At what pressure does the maximum atomic spin moment of HfFe2 (P6_3/mmc) reach 1.760 μB, within 0.010 μB? Calculations with RPBE in SIESTA 5.4.2 answer the question. Before these calculations, the structures had already been relaxed with PBE. Runs were possible at a fixed set of values, namely 0, 5, 10 and 15 GPa.

At 0 GPa, the first calculation yields 1.951 μB. The first result, from an end of the range, was too high. All remaining settings lie on one side of it. The next choice is 10 GPa. That run returns 1.756 μB. It lies within the tolerance of the target. No further run is needed. Interpolation between the runs suggests that 9.79 GPa would give exactly 1.760 μB.